For Sn2SO (single layer), we search for the biaxial strain in its plane that gives a band gap of 1.44 eV, within 0.02 eV. Each run uses PBEsol in Quantum ESPRESSO. We can run the calculations only at -2, -1, 0, +1 and +2 %.

We start at -1 % and get 1.36 eV. The value is too low. With only one run we cannot tell the direction, so a second run at -2 % follows and gives 1.30 eV. From the last two runs, a linear estimate gives about +0.3 %. The nearest setting we can use is 0 %, and it gives 1.44 eV. That hits the target. The search ends at 0 % with 1.44 eV, after three runs.